## Screening crystals of space group P3m1 for a target Fermi velocity

We want to find, among 14 crystals of space group P3m1, one whose Fermi velocity is 4.20 ×10⁵ m/s to within 0.20 ×10⁵ m/s. Each candidate is calculated in turn with r2SCAN in VASP. Structure relaxation was done separately with PBE before the calculations shown here. Each candidate's mean atomic mass is known in advance, as shown in the following table.

| candidate | mean atomic mass (u) |
|---|---|
| TaNbP2 | 84.0 |
| GeSnPbC | 102.6 |
| FePdPt | 119.1 |
| FeNiPt | 103.2 |
| Nb2CO | 53.5 |
| TiAl2Co | 40.2 |
| InAgTeO | 91.6 |
| In2CO | 64.4 |
| NbWC | 96.3 |
| TaVN2 | 65.0 |
| HfNbCN | 74.4 |
| TiWN2 | 64.9 |
| Nb2CN | 53.0 |
| TaSnPbC | 129.7 |

Earlier results for crystals of space group P3m1 show that those with a higher mean atomic mass mostly have a higher Fermi velocity, and this guides which candidate to try next. A first calculation for GeSnPbC gives a Fermi velocity of 6.35 ×10⁵ m/s. The target lies below this value. The next crystal should have a lower mean atomic mass, and In2CO, at 64.4 u, is chosen. Its result is 4.19 ×10⁵ m/s. Since the result agrees with the target value, 4.20 ×10⁵ m/s, within the tolerance, this is the crystal we wanted.